## Selecting one of the films that contain silicon by its density of states near the Fermi level

Among 9 films that contain silicon, we seek one whose density of states near the Fermi level is 0.434 states/eV per atom, to within 0.010 states/eV per atom. Each candidate is calculated in turn with PBEsol, using GPAW 26.7.0. We begin from the values of mean nearest-neighbour distance found in earlier calculations, which are given for each candidate in the table.

```
candidate       crystal structure    film  mean nearest-neighbour distance (Å)
SiGe2C(100)                Pmn2_1   9.3 Å                               2.0366
HfNiSi4(11-20)               R-3m   7.3 Å                               2.3430
TaSiGe(0001)               P3_212  11.1 Å                               2.5900
ZrHfSiGe(100)              Pmn2_1   5.7 Å                               2.5744
Hf2Si3Ge(100)                  C2   6.6 Å                               2.6362
SrSi2(110)               I4_1/amd   7.8 Å                               2.5926
NiPdSiGe(010)              P2_1/m   5.2 Å                               2.3030
TiSi(100)                    Cmmm   7.3 Å                               2.6218
TiTa2Si6(001)                C222  19.7 Å                               2.5616
```

Earlier results for films that contain silicon show that those with a larger mean nearest-neighbour distance mostly have a higher density of states near the Fermi level as well. This guides the choice of the next candidate.

The search starts at TiSi(100), whose calculated density of states near the Fermi level is 0.734 states/eV per atom.

As the result is too high, we proceed to NiPdSiGe(010), whose mean nearest-neighbour distance of 2.3030 Å is smaller. The calculation gives 0.413 states/eV per atom.

A linear estimate from the last two results places the target near a mean nearest-neighbour distance of 2.3239 Å. The closest remaining candidate is HfNiSi4(11-20), with 2.3430 Å. It yields 0.439 states/eV per atom.

The result matches the target of 0.434 states/eV per atom within the tolerance, so this is the crystal we were looking for.